Screening crystals that contain potassium for a target formation energy

Which of 13 crystals that contain potassium has a formation energy of -3.024 eV/atom, within 0.100 eV/atom? We calculate the formation energy one candidate at a time with PBE in VASP.

For all candidates, the mean atomic mass is known in advance:

| candidate | structure | mean atomic mass (u) |
|---|---|---|
| K4P3I3 | Cm | 63 |
| KMg2ScF8 | Cm | 24 |
| KScSn2O6 | P4/mmm | 42 |
| KScZr2O6 | Amm2 | 36 |
| KLaZr2O6 | Pmm2 | 46 |
| KZrAgS3 | Cmcm | 56 |
| KCo2Hg9 | P6/mmm | 164 |
| KZr2BiSe6 | P4/mmm | 90 |
| KSrI3 | P4/mbm | 101 |
| KNaTaNbO6 | R3 | 43 |
| KTaFeBiO6 | P4mm | 58 |
| KW3 | Fm-3m | 148 |
| KBaAl2Au2 | Cm | 104 |

We are guided by a trend from earlier results for crystals that contain potassium: a higher mean atomic mass mostly comes with a higher formation energy.

KW3 comes first, and its formation energy is 1.765 eV/atom. To bring the value down, the search moves to a lower mean atomic mass and takes KScZr2O6 (36 u), which gives -3.056 eV/atom. With this result the crystal meets the target of -3.024 eV/atom, and we stop after two runs.